## A target minimum optical phonon frequency among crystals of three elements

Our search covers 10 crystals of three elements. The target is a minimum optical phonon frequency of 130.4 cm⁻¹ with a tolerance of 6.0 cm⁻¹. Each step is one calculation with PBEsol in the unnamed plane-wave code. Earlier calculations give the volume per atom of each candidate. The table below lists these values.

| candidate | structure | volume per atom (Å³) |
|---|---|---|
| YGaO3 | R32 | 12.0 |
| SnPb3Te4 | C2/m | 32.8 |
| In5Sb3P2 | R3m | 30.8 |
| LuSc4N5 | I4/m | 11.5 |
| Cd3TeS2 | P3m1 | 27.6 |
| Sc2ZnGa | P4/mmm | 18.0 |
| Ag4TeSe5 | I4/m | 20.9 |
| HfNbMo2 | P2/m | 17.0 |
| AlInS2 | C2/c | 23.3 |
| Ti2NbN3 | I4/mmm | 9.7 |

We can make use of earlier results for crystals of three elements. In those, the volume per atom and the minimum optical phonon frequency mostly move in opposite directions, so a larger volume per atom points to a lower minimum optical phonon frequency. First in line is Cd3TeS2. The calculated minimum optical phonon frequency is 27.9 cm⁻¹. Too low. To bring the value up, we move to a smaller volume per atom. The next candidate is YGaO3 with 12.0 Å³, and it gives 128.3 cm⁻¹. This crystal meets the target of 130.4 cm⁻¹. The search took two runs.